Which of 10 crystals that contain cobalt has a longitudinal speed of sound of 5.1 km/s, within 0.1 km/s? I calculated the longitudinal speed of sound with LDA in CP2K 2026.2, one candidate at a time.

Earlier calculations give the volume per atom of all candidates, as listed below.

```
candidate      structure  volume per atom (Å³)
TiCoBi      half-Heusler                  17.2
ZrTiCo2Bi2         P-4m2                  18.1
VCo2Si2           I4/mmm                  11.7
TiCoAs      half-Heusler                  13.8
FeCo             WC type                   9.6
ZrTiCo2P2          P-4m2                  13.7
ZnCo3C             Pm-3m                   9.8
MnCoS       half-Heusler                  12.4
ZrTiCo2Sb2         P-4m2                  17.0
CoGe           CsCl type                  11.6
```

I relied on a trend seen in earlier results for crystals that contain cobalt: where the volume per atom is larger, the longitudinal speed of sound mostly falls.

A first run for TiCoBi gives 4.7 km/s. That is too low, so I turned next to a crystal with a smaller volume per atom: TiCoAs, whose volume per atom is 13.8 Å³. It gives 6.7 km/s. A straight line through the last two results puts the target at a volume per atom of about 16.5 Å³. Of the remaining candidates, ZrTiCo2Sb2 comes nearest, at 17.0 Å³. It gives 5.8 km/s. I made three runs in total and did not find the crystal I was looking for. By the rule behind the search and the values obtained, its volume per atom should lie between 17.0 Å³ and 17.2 Å³. None of the candidates left untried falls in that window. The nearest value came from TiCoBi, with 4.7 km/s.